This search looks for the pressure at which the minimum direct gap of BaSc2SnO6 (R32) equals 1.810 eV within 0.004 eV. Each run is an r2SCAN calculation in VASP 6.6.1. For the structures, I used the result of a relaxation with PBEsol done before these runs. The available settings are 0, 4, 8, 12 and 16 GPa. I cannot run the calculation at any other value.

At 0 GPa, the first calculation yields 1.740 eV. Run one was made at the extreme setting and fell short of the target. With the remaining settings all on one side, 4 GPa came next. Its result was 1.757 eV.

Drawing a straight line through the last two points, I expect the target at about 16.5 GPa. The run at 16 GPa, the nearest setting, gives 1.820 eV. The results at 4 GPa and 16 GPa bracket the target. A run at 12 GPa, in between, gives 1.809 eV. With that, the target is met and no further runs are needed.

The table below lists every run described above, in the order I made them.

```
pressure (GPa)  minimum direct gap (eV)
0                                 1.740
4                                 1.757
16                                1.820
12                                1.809
```